BaZrAl2O6 (P2_1/m): lattice parameter c against pressure

BaZrAl2O6 (P2_1/m): which pressure gives a lattice parameter c of 5.3544 Å, to within 0.0070 Å? Calculations with rev-vdW-DF2 in CP2K 2026.2 should answer this. Only 0, 1.5, 3 and 6 GPa can be run, and nothing else is available.

First run at 0 GPa: 5.4334 Å. As the value is too high and pressure usually shortens the lattice parameters, the search moves to 1.5 GPa. This gives 5.3978 Å. The last two runs, joined by a straight line, meet the target at roughly 3.3 GPa. Using 3 GPa, the nearest available, gives 5.3710 Å. The change was in the right direction but too small. Continued to 6 GPa, which gives 5.3352 Å. The target of 5.3544 Å lies between the results of the neighbouring settings 3 GPa and 6 GPa. Both fall outside tolerance, so the search stops here. 3 GPa is the nearer, at 5.3710 Å. A straight line between them meets the target at roughly 4.4 GPa.